**Screening of crystals of space group P6_3/mmc for a target density**

Which of 9 crystals of space group P6_3/mmc has a density of 5.786 g/cm³ within 0.400 g/cm³? To answer this, candidates were calculated one after another using SevenNet-0 as implemented in SevenNet. The following table gives the known mean atomic mass for every candidate.

<table>
<tr><th>candidate</th><th>mean atomic mass (u)</th></tr>
<tr><td>Hf6In5</td><td>149.5</td></tr>
<tr><td>LaN</td><td>76.5</td></tr>
<tr><td>Y2In</td><td>97.5</td></tr>
<tr><td>HfNi2Sb</td><td>104.4</td></tr>
<tr><td>Au2Bi</td><td>201.0</td></tr>
<tr><td>Na3P</td><td>25.0</td></tr>
<tr><td>YZn2</td><td>73.2</td></tr>
<tr><td>Rh3Mo</td><td>101.2</td></tr>
<tr><td>K3P</td><td>37.1</td></tr>
</table>

Among crystals of space group P6_3/mmc, a higher mean atomic mass has in earlier results mostly gone with a higher density. The selection of candidates was guided accordingly.

We began with Hf6In5, obtaining a density of 10.883 g/cm³. This is too high, so a crystal with a lower mean atomic mass was chosen next: Y2In, with a mean atomic mass of 97.5 u. It gives 5.653 g/cm³. Its value matches the target of 5.786 g/cm³ within the tolerance, so this is the crystal being looked for.